The question here is which of 14 crystals that contain nitrogen has a band gap of 3.85 eV, within 0.20 eV. The band gap is calculated with AM05 in ABINIT 10.8.3, one candidate at a time. Earlier calculations provide the mean nearest-neighbour distance for all candidates. They are collected here.

\begin{tabular}{lr}
\hline
candidate & mean nearest-neighbour distance (Å) \\
\hline
AlGaBN3 (P3m1) & 1.733 \\
YAlBN3 (P3m1) & 1.788 \\
Al5InN6 (R3) & 1.911 \\
GaAlN2 (P3m1) & 1.913 \\
ZrN (NiAs type) & 2.274 \\
Al5GaN6 (R3) & 1.894 \\
BN (rock salt) & 1.739 \\
AlInBN3 (P3m1) & 1.758 \\
Li2CN2 (I4/mmm) & 1.570 \\
Al2PN (R3m) & 2.026 \\
BN (NiAs type) & 1.747 \\
BN (WC type) & 1.798 \\
Ca3BiN (Pm-3m) & 2.629 \\
BN (wurtzite) & 1.559 \\
\hline
\end{tabular}

Earlier results for crystals that contain nitrogen show that those with a larger mean nearest-neighbour distance mostly have a smaller band gap. This guides the choice of the next candidate. Starting with BN (WC type), we obtain 0.00 eV. Since the value falls short of the target, Li2CN2 was taken next because of its smaller mean nearest-neighbour distance of 1.570 Å. The result is 3.85 eV. This crystal meets the target of 3.85 eV, and the search stops after two runs.